Finding the biaxial strain in the (0001) plane that gives NiO2 (P-3m1) a chosen maximum zone-centre phonon frequency without LO shift

This part searches for a value of the biaxial strain in the (0001) plane that brings the maximum zone-centre phonon frequency without LO shift of NiO2 (P-3m1) to 622.3 cm⁻¹. Results within 2.0 cm⁻¹ count as a match. The method is PBE+D3(BJ), and the program is the unnamed code. We were limited to runs at -1.5, -0.75, 0, +0.75 and +1.5 %.

The search begins at 0 %. Here the result is 635.5 cm⁻¹. So far the value is too high. A single run cannot show the direction. The next run is at +0.75 %. It gives 627.4 cm⁻¹. I drew a straight line through the last two results. It meets the target at about +1.22 %. The nearest setting is +1.5 %, which gives 619.1 cm⁻¹. Between +0.75 % and +1.5 % there is no further setting. The target of 622.3 cm⁻¹ lies between their two results. Still, both are outside the tolerance. Of the two, +1.5 % comes closest with 619.1 cm⁻¹. A linear estimate gives about +1.21 % for the target.